## Finding a crystal with a given mean nearest-neighbour distance among crystals that contain sulfur

We search 11 crystals that contain sulfur for a crystal whose mean nearest-neighbour distance is 2.6441 Å to within 0.0200 Å. Each candidate is calculated separately with PBEsol, using GPAW.

Each candidate is listed with its mean atomic mass, which is known beforehand.

```
candidate,structure,mean atomic mass (u)
Cd4Te3S,Pm-3m,108
WS3,P4/mbm,70
MgCd2SeS2,I-4m2,65
ZnCd2S3,P3m1,64
BaPdS2,Imma,77
Cu6HS2Cl,C2,48
Ga2CdS4,I-4,54
MgHfS3,P4mm,60
Mg2Cd2Te3S,Pmm2,86
ZrHgS3,R-3c,78
ZnPbSeS,P3m1,96
```

For crystals that contain sulfur, earlier results suggest that the mean nearest-neighbour distance is mostly larger where the mean atomic mass is higher. We use this as a guide. Starting with MgHfS3, we obtain 2.4303 Å. Because the last result is too low, the next choice is BaPdS2, a crystal with a higher mean atomic mass (77 u). It gives 2.5865 Å. A linear estimate from the last two results places the target near a mean atomic mass of 83 u. The nearest remaining candidate is Mg2Cd2Te3S (86 u), which yields 2.6339 Å. This crystal therefore meets the target of 2.6441 Å, and the search is complete.